We seek the biaxial strain in its plane that brings the mean nearest-neighbour distance of In2Te3 (single layer) to 2.9040 Å. The tolerance is 0.0010 Å. Calculations use LDA in the unnamed plane-wave code. Calculations are available only at 0, +0.75, +1.5 and +2.25 %.

Run one uses 0 % and gives 2.8850 Å.
The current result is too low. It is known that stretching a crystal usually moves its atoms apart. The search therefore moves to +0.75 %, which gives 2.8912 Å.
A straight line through the last two points meets the target near +2.30 %. We take +2.25 %, the nearest setting, which gives 2.9044 Å.
It matches the target of 2.9040 Å within the tolerance. No further runs are needed.